CoPdO2 (R-3m): density of states near the Fermi level as controlled by thickness of a film with (11-20) faces

The aim is to find the thickness of a film with (11-20) faces at which CoPdO2 (R-3m) has a density of states near the Fermi level of 0.585 states/eV per atom (tolerance 0.020 states/eV per atom). Calculations were run with PBEsol in VASP 6.6.1. The available settings are limited to 4.2, 5.6, 7 and 8.4 Å.

The search begins at 4.2 Å, which yields 0.882 states/eV per atom. The first run used a setting at one end of the available range, and its value was too high. Only settings on one side therefore remain, and the next is 5.6 Å, which gives 0.724 states/eV per atom. The last step went in the right direction but not far enough, so the next run is at 7 Å, further on. It gives 0.586 states/eV per atom. That lies close enough to 0.585 states/eV per atom, and the search stops after three runs.